## Finding the strain along [0001] under uniaxial stress that gives CrSi2 (P6_422) a target mean nearest-neighbour distance

Here I determine, with PET-OMat-S+D3(BJ) calculations in UPET 0.3.1, the strain along [0001] under uniaxial stress at which CrSi2 (P6_422) has a mean nearest-neighbour distance of 2.460 Å within 0.003 Å. I could only run the calculations at -1.2, 0, +1.2 and +2.4 %.

At 0 %, the first result is 2.443 Å.

The last result was too low. Since stretching a crystal usually moves its atoms apart, the target lies toward +2.4 %, and that run gave 2.481 Å.

From a straight line through the last two points, the target should lie at about +1.1 %. The closest setting I can use is +1.2 %, and it gives 2.461 Å.

That is close enough to the target of 2.460 Å, and the search ends here.

The table below lists all runs described above, in the order I made them.

| strain (%) | mean nearest-neighbour distance (Å) |
|---|---|
| 0 | 2.443 |
| 2.4 | 2.481 |
| 1.2 | 2.461 |